Finding a crystal with a given effective hole mass among crystals of space group Imm2

Among 10 crystals of space group Imm2, I searched for one whose effective hole mass is 0.20 mₑ to within 0.04 mₑ. Each candidate was calculated separately with PBEsol in VASP. I start from the minimum direct gap of the candidates, which earlier calculations have already determined. The values are listed below.

```
candidate	minimum direct gap (eV)
LuScAl2O6	3.80
Zn5Te2Se2S	0.98
Al2Ga2InAs5	0.65
Zn3SeS2	1.71
Cd5Te4Se	0.49
YScAl2O6	3.83
Sn2Pb4P2O13	1.38
ZnSiO3	2.51
Cd5SeS4	0.81
B5Sb3As2	0.67
```

To choose among the candidates, I rely on earlier results for crystals of space group Imm2, which show that those with a larger minimum direct gap mostly have a larger effective hole mass.

Starting candidate: LuScAl2O6, result 1.21 mₑ.

Since the value exceeds the target, I took Cd5SeS4, whose minimum direct gap is smaller at 0.81 eV. The result was 0.27 mₑ.

Linear estimate: minimum direct gap of about 0.59 eV. Nearest remaining candidate: Al2Ga2InAs5, 0.65 eV. Result: 0.13 mₑ.

Since the value falls short of the target, I took B5Sb3As2, whose minimum direct gap is larger at 0.67 eV. The result was 0.23 mₑ.

This crystal is the one I was looking for.